Finding a crystal with a set effective hole mass among crystals that contain hafnium

To find an effective hole mass of 0.723 mₑ, within 0.020 mₑ, among 11 crystals that contain hafnium, we calculate the effective hole mass of single candidates in turn, with PBE+D3(BJ) in GPAW.

For each candidate, the table lists the band gap from earlier calculations.

| candidate | structure | band gap (eV) |
|---|---|---|
| HfSn2Se2S4 | Cm | 0.44 |
| HfSn4S10 | P-3m1 | 1.06 |
| Hf2Sn2SeS7 | P3m1 | 0.51 |
| ZrHf2S6 | R-3 | 0.77 |
| ZrHfSe2S2 | P2/m | 0.30 |
| HfI2F2 | Cmmm | 1.42 |
| HfAsI | P3m1 | 1.21 |
| Hf2SnS6 | P-3m1 | 0.90 |
| ZrHfSnS6 | P3m1 | 0.78 |
| Hf3TeS5 | R3 | 0.59 |
| ZrHf2S6 | C2/m | 0.76 |

Earlier results for crystals that contain hafnium show that those with a larger band gap mostly have a larger effective hole mass. We use this to guide the choice.

We begin with Hf2Sn2SeS7, for which the calculation gives 0.550 mₑ.

We fall short of the target, so the next candidate is ZrHf2S6 (C2/m), with a larger band gap of 0.76 eV. Its result is 0.636 mₑ.

The last two results, joined by a straight line, reach the target at a band gap of roughly 1.01 eV. HfSn4S10, with 1.06 eV, is the nearest candidate left, and its result is 1.018 mₑ.

By a straight-line estimate, we want a band gap of about 0.83 eV. The remaining candidate closest to this is ZrHfSnS6, at 0.78 eV, and it gives 0.697 mₑ.

The result is below the target. We therefore try Hf2SnS6, with a larger band gap of 0.90 eV, and obtain 0.720 mₑ.

This is the crystal we were looking for, and the search ends here after five runs.